## Screening crystals that contain strontium for a target elastic constant C11

Calculations with PBEsol in the unnamed plane-wave code are used to identify which of 10 crystals that contain strontium has an elastic constant C11 of 233.6 GPa, within 7.0 GPa. The candidates are treated one at a time.

The table below gives, for each candidate, the formation energy from earlier calculations.

| candidate | formation energy (eV/atom) |
|---|---|
| SrMg2AlIn (I4mm) | −0.22 |
| SrNiAgAs2 (I-4m2) | −0.49 |
| Sr4CaO5 (I4/m) | −2.84 |
| SrGa2Au3 (P6/mmm) | −0.48 |
| SrMnWO6 (P312) | −2.36 |
| Sr2TiNbO6 (I4/m) | −3.12 |
| SrCuN (P6_3/mmc) | −0.15 |
| BaSrHfPbO6 (P4_2/mmc) | −2.56 |
| SrReF6 (R-3m) | −2.73 |
| Sr2CaGa3Si3H3 (R3) | −0.46 |

Earlier results for crystals that contain strontium show that those with a higher formation energy mostly have a lower elastic constant C11. This guides the choice of candidates.

1. The first crystal calculated is SrGa2Au3, with the result 112.4 GPa.
2. With the value too low, BaSrHfPbO6 is chosen next for its lower formation energy of −2.56 eV/atom. Its result is 251.9 GPa.
3. A straight line through the last two results puts the target at a formation energy of about −2.29 eV/atom. SrMnWO6 comes nearest among those left, at −2.36 eV/atom. It gives 230.7 GPa.

This identifies the crystal sought, after three runs.